### A chosen density of states near the Fermi level for BaSrRu2O6 (Imm2), reached by varying the pressure

The aim is to find the pressure at which BaSrRu2O6 (Imm2) has a density of states near the Fermi level of 0.532 states/eV per atom, to within 0.008 states/eV per atom. The runs use PBEsol in Quantum ESPRESSO. Keep in mind that runs are restricted to 0, 5, 10 and 20 GPa.

We start at 0 GPa and get 0.477 states/eV per atom. We started at the end of the range, and the result came out too low. That leaves settings on one side only. Next is 5 GPa, which gives 0.497 states/eV per atom.

A linear estimate from the last two points puts the target near 13.8 GPa. We run the closest available setting, 10 GPa, and get 0.527 states/eV per atom. Close enough to the target of 0.532 states/eV per atom. The search ends after three runs.